### The mean nearest-neighbour distance of InSb (wurtzite) as a function of strain along [0001] under uniaxial stress, with a search for a target value

For InSb (wurtzite), I want the strain along [0001] under uniaxial stress that puts the mean nearest-neighbour distance at 2.814 Å, within 0.001 Å. The runs use PBEsol in VASP. I could only run the calculations at -2.4, -1.2, 0, +1.2 and +2.4 %.

I start at 0 %, which gives 2.822 Å. So far the result is too high, and stretching a crystal usually moves its atoms apart. I therefore tried -2.4 % next and got 2.804 Å. The last two runs, joined by a straight line, point to about -1.1 %. I take -1.2 % as the nearest setting and obtain 2.815 Å. This result is within the tolerance, which ends the search after three runs.